This section looks for a volume per atom of 18.0 Å³, within 0.6 Å³, among 11 crystals that contain aluminium. We compute the volume per atom of each candidate separately, with PBE in CP2K. The known mean atomic mass of the candidates is as follows.

| candidate | structure | mean atomic mass (u) |
|---|---|---|
| Al5CoAg | Cm | 43 |
| Sc2AlRuO6 | R3 | 31 |
| AlBSb2 | R3m | 70 |
| AlGa | CsCl type | 48 |
| AlB2AsP2 | P3m1 | 31 |
| AlGa2Sb2As | Cm | 81 |
| AlGaInP3 | Cm | 51 |
| AlPb2SbO6 | P4/mmm | 66 |
| Sc5Al2As7 | C2/m | 57 |
| AlSb | zinc blende | 74 |
| Al3Au | P6_3/mmc | 69 |

Earlier work on crystals that contain aluminium shows a trend. A higher mean atomic mass mostly comes with a larger volume per atom. The next candidate is chosen with this in mind.

We start with Al5CoAg. The calculated volume per atom is 15.3 Å³. Too low. The next candidate should have a higher mean atomic mass. AlGaInP3, at 51 u, gives 22.8 Å³. A straight line through the last two results puts the target at a mean atomic mass of about 46 u. Of the crystals left, AlGa comes nearest, with 48 u. It gives 18.0 Å³. This meets the target of 18.0 Å³, so the search ends here.